Our goal is a band gap of 0.816 eV, within 0.070 eV, and the candidates are 13 crystals that contain indium. Each is calculated separately with PBE using SIESTA 5.4.2. Before these calculations, the crystal structures had been relaxed with a different method, namely PBEsol. Each candidate's mean atomic mass, known beforehand, appears in the table that follows.

| candidate | structure | mean atomic mass (u) |
|---|---|---|
| In2SbN | P-4m2 | 91 |
| Zn2Al3InO8 | R-3m | 32 |
| Sc3InN4 | P4/mmm | 38 |
| InN | zinc blende | 64 |
| Sc2Al2InN5 | R-3m | 33 |
| GaInSbP | Cm | 84 |
| LuGa2InO6 | P-3m1 | 53 |
| LuMgZn3In3 | P-4m2 | 92 |
| In3AsN2 | Imm2 | 75 |
| InAgAuPd | P3m1 | 132 |
| In2Au | antifluorite | 142 |
| NbInC2 | P6_3mc | 58 |
| TaInC2 | P6_3mc | 80 |

Since earlier results for crystals that contain indium show that a higher mean atomic mass mostly goes with a smaller band gap, the mean atomic mass of each candidate serves as a guide in choosing which one to try.

We start with LuMgZn3In3, for which the calculation gives 0.000 eV. Because the last value is too low, the next candidate should have a lower mean atomic mass. NbInC2, at 58 u, is chosen and yields 0.415 eV. Being below the target, the result points toward a lower mean atomic mass, so we calculate Sc3InN4 (38 u) and find 0.284 eV. Sc3InN4 brings the value further from the target, contrary to the guide. The mean atomic mass is therefore not all that counts, and the search continues. Because the last value is too low, the next candidate should have a lower mean atomic mass. Zn2Al3InO8, at 32 u, is chosen and yields 2.942 eV. Since the value lies above the target, we turn to a crystal with a higher mean atomic mass, namely Sc2Al2InN5 with 33 u, and obtain 0.863 eV. This crystal is therefore the one the search was looking for.